At which share of Zr replaced by Ta does the density of Zr3HfO8 (I-42m) reach 10.749 g/cm³, within 0.300 g/cm³? We answer this with PBEsol calculations in VASP. Keep in mind that runs can be done at 0, 33.3, 66.7 and 100 % and nowhere in between.

The first run, at 0 %, gives 7.284 g/cm³. The first result, taken at an end of the range, was too low. That leaves settings on one side only, so we go on with 33.3 %, which yields 8.500 g/cm³. A straight line through the last two runs reaches the target at about 95 %. The nearest available setting is 100 %, which gives 11.473 g/cm³. Now the target is enclosed by the runs at 33.3 % and 100 %. Between them we pick 66.7 %, which gives 9.751 g/cm³. Here the search ends without a match. The results for 66.7 % and 100 % bracket 10.749 g/cm³, but neither is close enough. The best available is 100 %, giving 11.473 g/cm³. Straight-line interpolation puts the target at about 86 %.